Problem: 12 crystals that contain yttrium are candidates for a volume per atom of 13.38 Å³, within 0.10 Å³. We calculate them one by one with r2SCAN+D3(BJ)-ATM in the unnamed plane-wave code. The table below lists the mean atomic mass of each candidate, known in advance.

| candidate | structure | mean atomic mass (u) |
|---|---|---|
| YScInN3 | Imm2 | 48.5 |
| Y2CdS4 | spinel | 59.8 |
| Y2O3 | P-3m1 | 45.2 |
| YAl3O6 | R3 | 26.6 |
| YAlGaN3 | Cc | 37.9 |
| Y2AlGa2InN6 | P1 | 45.3 |
| LuYV2O8 | I-4 | 41.1 |
| YSc2AlN4 | Cm | 32.7 |
| Y2TaNbO8 | C2 | 48.3 |
| YV2GaO8 | I-4 | 32.4 |
| YScNb2O8 | P2 | 37.3 |
| LaYAl2O6 | P4/mmm | 37.8 |

Use the trend found earlier for crystals that contain yttrium: a higher mean atomic mass mostly means a larger volume per atom.

We start with YAlGaN3: 12.71 Å³. The result is below the target, so we move to a higher mean atomic mass and take LuYV2O8, at 41.1 u. Result: 11.48 Å³. With LuYV2O8, the result departs from the target despite the rule of thumb. Mean atomic mass is therefore not everything, and we proceed. To bring the value up, we choose a higher mean atomic mass. Y2AlGa2InN6 has 45.3 u and gives 13.65 Å³. The last two results, on a straight line, meet the target at a mean atomic mass of about 44.8 u. Nearest among those left: Y2O3, 45.2 u, giving 13.44 Å³. This is the crystal sought, found after four runs.